Exercise: adjusting the strain along [001] under uniaxial stress to set the volume per atom of CoRu7 (Amm2)

The task is to find the strain along [001] under uniaxial stress at which CoRu7 (Amm2) has a volume per atom of 13.43 Å³, within 0.01 Å³. The calculations are carried out with PET-OMat-S in UPET. Calculations are possible at -1, -0.5, 0, +0.5 and +1 %, but not at any setting in between.

Starting at 0 %, we obtain 13.40 Å³. Our value is too low. It is known that stretching a crystal usually gives it more volume, so the search continues with +0.5 %. This gives 13.44 Å³. That is within the tolerance, so the search finishes after two runs. For exactly 13.43 Å³, interpolation between the runs gives about +0.375 %.